## Mean nearest-neighbour distance of In5As2P3 (Cm) as a function of strain along [010] under uniaxial stress

r2SCAN calculations with VASP 6.6.1 locate the strain along [010] under uniaxial stress giving In5As2P3 (Cm) a mean nearest-neighbour distance of 2.571 Å (tolerance 0.001 Å). Calculations are available only at -2.4, -1.2, 0, +1.2 and +2.4 %.

The run at +1.2 % returns 2.576 Å.

With the value too high, the next step follows from physics: stretching a crystal usually moves its atoms apart. Hence -1.2 %, giving 2.571 Å.

This meets the target of 2.571 Å within tolerance, ending the search after two runs.